The volume per atom across crystals of space group Cmmm: a search for a set value

The aim is to identify, among 13 crystals of space group Cmmm, a crystal whose volume per atom is 9.76 Å³ within 0.50 Å³. Candidates are calculated sequentially with PBEsol, using the unnamed code. The following table lists the mean atomic mass, already known, for each candidate.

| candidate | mean atomic mass (u) |
|---|---|
| C | 12.01 |
| TiAl | 37.42 |
| NbW | 138.37 |
| Al3Ni5 | 46.80 |
| TiW | 115.85 |
| AlNi4Bi | 78.46 |
| KZnF3 | 32.29 |
| Ti3O4 | 29.66 |
| MgW | 104.07 |
| Ba | 137.33 |
| LaAl2Ag3 | 86.08 |
| Ge | 72.63 |
| Li2MnBr4 | 55.49 |

Within crystals of space group Cmmm, earlier results associate a higher mean atomic mass mostly with a larger volume per atom, which guides the choice.

1. The search begins with LaAl2Ag3, which gives 19.60 Å³.
2. As the result lies above the target, Ge is chosen next for its lower mean atomic mass of 72.63 u. It yields 18.41 Å³.
3. With the value too high, the next choice is Li2MnBr4, whose mean atomic mass of 55.49 u is lower. The calculation gives 22.78 Å³.
4. Against the rule of thumb, Li2MnBr4 lies further from the target than the previous candidate. The mean atomic mass is therefore not the only factor, and the search goes on. As the result lies above the target, Ti3O4 is chosen next for its lower mean atomic mass of 29.66 u. It yields 9.96 Å³.

This meets the target within the tolerance, and the crystal sought is thus identified.